Biaxial strain in the (001) plane and the volume per atom of In4TeSe2S (Fmm2)

At which biaxial strain in the (001) plane does the volume per atom of In4TeSe2S (Fmm2) reach 25.135 Å³, within 0.070 Å³? LDA calculations in VASP answer this. The entries for this crystal cover -4.5, -3, -1.5 and 0 % and no other settings.

Starting at 0 %, the run gives 26.059 Å³.

The current result is too high, and stretching a crystal usually gives it more volume. The search therefore moves to -3 %. This gives 25.107 Å³.

This satisfies the tolerance. No more settings are tried.

Interpolation between the runs puts the exact value of 25.135 Å³ at about -2.91 %.